### Share of Al replaced by Sc needed for the target band gap of AlBN2 (P3m1)

This report tracks a search for the share of Al replaced by Sc that brings the band gap of AlBN2 (P3m1) to 4.2 eV within 0.1 eV, using vdW-DF3-opt2 in Quantum ESPRESSO. At present, runs can be done only at 0, 33.3, 66.7 and 100 %.

We start at 66.7 % and obtain 2.4 eV. The value is too low. With one run the direction is unknown, so we try 100 %, which gives 2.0 eV.

The last step went the wrong way, so the next run is at 0 %, on the other side. It gives 4.2 eV. The result meets the target of 4.2 eV within tolerance, and the search is complete.

The runs described above are collected below in the order they were carried out.

| share replaced (%) | band gap (eV) |
|---|---|
| 66.7 | 2.4 |
| 100 | 2.0 |
| 0 | 4.2 |